At which biaxial strain in the (001) plane does the volume per atom of Pt8Si5Ge3 (Pm) reach 15.785 Å³, within 0.010 Å³? PET-MAD-S 1.6 calculations in UPET 0.3.1 answer this. The available settings are -0.5, 0, +0.5 and +1 %, and no others.

We start at -0.5 % and obtain 15.556 Å³.

The current result is too low. Because stretching a crystal usually gives it more volume, the step goes to +0.5 %. It gives 15.713 Å³.

From a straight line through the last two points, the target lies at about +0.96 %. At +1 %, the nearest available setting, the run gives 15.790 Å³.

That meets the target 15.785 Å³ within the tolerance. Search complete after three runs.